At what biaxial strain in the (100) plane does NbMo (Cmmm) reach a density of 9.83 g/cm³, to within 0.03 g/cm³? To find out, we run PBEsol calculations in GPAW at several settings. Calculations are possible at -1.5, 0, +1.5 and +3 %, and at no other settings.

At 0 %, the first calculation comes out at 9.65 g/cm³. The result so far is too low. Since stretching a crystal usually lowers its density, the next run moves to -1.5 %, which gives 9.83 g/cm³. This is within the tolerance of the target, so the search stops here.